## Selecting a candidate by Debye temperature from crystals of two elements

This memo reports a search among 8 crystals of two elements for one with a Debye temperature of 489.2 K, to within 30.0 K. Candidates are calculated one after another with Tersoff using LAMMPS.

Earlier calculations give the mean nearest-neighbour distance for every candidate, as listed below.

```
candidate    structure  mean nearest-neighbour distance (Å)
Si5Ge9             R3m                                 2.40
SiGe9            I-4m2                                 2.44
Si9Ge5              Cm                                 2.37
SiC           wurtzite                                 1.89
ZnO        zinc blende                                 1.97
Si9Ge              R3m                                 2.36
Si7Ge3            Imm2                                 2.37
SiC        zinc blende                                 1.89
```

Earlier results for crystals of two elements show that those with a larger mean nearest-neighbour distance mostly have a lower Debye temperature. This guides the choice of candidates.

1. Si9Ge was calculated first and gives 539.9 K.
2. The value is above target. A larger mean nearest-neighbour distance should help, so Si5Ge9 (mean nearest-neighbour distance 2.40 Å) was run next and gives 427.3 K.
3. Too low. Moving to a smaller mean nearest-neighbour distance, the next candidate is Si9Ge5 (2.37 Å), which gives 476.3 K.

That matches the target of 489.2 K, and the search ends after three runs.